# A search among point defects in crystals that contain indium for a given substitution energy

Among 9 point defects in crystals that contain indium, a crystal is sought whose substitution energy is 0.68 eV, to within 0.06 eV. For this purpose the substitution energy is calculated candidate by candidate with MACE-MPA-0+D3(BJ) using MACE 0.3.16.

Earlier calculations provide the change in volume per atom for every candidate. These values are collected in the following table.

```
candidate    crystal structure                      defect  change in volume (%)
Ga5InN6                   P3m1  Si-doped, cell of 36 atoms                -1.032
GaIn2Se3                    P1  Ge-doped, cell of 36 atoms                -0.271
GaInTe2                  P-6m2  Hg-doped, cell of 32 atoms                -0.157
AlInO3                     R32  Ge-doped, cell of 40 atoms                -1.655
GaIn3N4                   P3m1  Si-doped, cell of 32 atoms                 3.191
InSe                       R3m  Be-doped, cell of 28 atoms                -1.790
GaIn3Se4                  P3m1  Sb-doped, cell of 32 atoms                 0.741
AlGaIn2O6                   Cm  Zn-doped, cell of 30 atoms                 0.337
Al2In2Sb3As               Pmm2  Cd-doped, cell of 32 atoms                 0.025
```

The selection makes use of the observation, from earlier results for point defects in crystals that contain indium, that a larger change in volume per atom is mostly accompanied by a higher substitution energy.

As the first candidate, Cd-doped Al2In2Sb3As is taken. Its substitution energy comes out as 0.20 eV.

A crystal with a larger change in volume per atom is needed because the last value is too low. The choice falls on Sb-doped GaIn3Se4 (change in volume per atom 0.741 %), which gives 1.65 eV.

From a straight line through the two most recent results, a change in volume per atom of about 0.262 % is expected to meet the target. The next candidate is Zn-doped AlGaIn2O6, whose change in volume per atom of 0.337 % comes closest, and the result is 0.68 eV.

The target of 0.68 eV is met within the tolerance, and the search among the crystals ends here.